The aim here is to identify, among 13 crystals that contain tin, a crystal whose minimum direct gap equals 0.5 eV within 0.1 eV. Candidates are calculated one after another with LDA (VWN) in FLEUR. Relaxation of the crystal structures was carried out in advance with PBE+D3(BJ).

Known values of the mean atomic mass for all candidates are collected in the table below.

| candidate | structure | mean atomic mass (u) |
|---|---|---|
| SnS2 | P4_2/nmc | 60.94 |
| Sn2SeS3 | P-3m1 | 68.76 |
| Pt3SnS8 | P-3m1 | 80.04 |
| ZnSnO2 | P4/nmm | 54.02 |
| MgSnO2 | P4/nmm | 43.75 |
| Zr2PtSnS8 | C2/m | 62.73 |
| MgSnO2 | I4mm | 43.75 |
| SnNCl | P3m1 | 56.06 |
| SnSeS | I2_12_12_1 | 76.58 |
| HfSnS4 | P-3m1 | 70.91 |
| ZnCd2SnO4 | Amm2 | 59.11 |
| SnPbO2 | P4mm | 89.48 |
| SnO2 | P6_3mc | 50.24 |

In earlier results for crystals that contain tin, the mean atomic mass and the minimum direct gap mostly move in opposite directions, those with a higher mean atomic mass having a smaller minimum direct gap. This serves as a guide to the choice. For Pt3SnS8, the first candidate, the calculation yields 0.2 eV. The result lies below the target. A candidate with a lower mean atomic mass is therefore selected, namely HfSnS4, at 70.91 u, and its calculation yields 1.4 eV. On a linear estimate, the target should be met at a mean atomic mass near 77.76 u. SnSeS, with a mean atomic mass of 76.58 u, is the nearest of the remaining crystals and gives 1.1 eV. On the basis of the results obtained so far and the criterion that guided the search, the desired crystal would be expected to have a mean atomic mass between 76.58 u and 80.04 u. None of the remaining candidates falls within this interval, and the search therefore ends without a match. The closest result was that of Pt3SnS8, at 0.2 eV.